At which biaxial strain in the (0001) plane does the density of Sc2Ni2SnS (R3m) come to 6.02 g/cm³, within 0.02 g/cm³? This is found out here by a series of calculations with PBEsol, carried out in VASP 6.6.1. For this question, the settings at which runs can be carried out are -2, -1, 0, +1 and +2 %, and no others.

The first run is made at 0 %, and a value of 5.89 g/cm³ is obtained. So far the result is too low. It is known that stretching a crystal usually lowers its density. Accordingly, -1 % is tried next, and 5.97 g/cm³ is obtained. A linear estimate from the last two runs puts the target at about -1.6 %. Since the nearest setting that can be used is -2 %, the next run is made there. It gives 6.05 g/cm³. No available setting gives a result within the tolerance. The target, 6.02 g/cm³, falls between the results of -2 % and -1 %, which are adjacent settings. Of these, -2 % comes closest, with 6.05 g/cm³. If a straight line is drawn between the two results, it meets the target at roughly -1.6 %.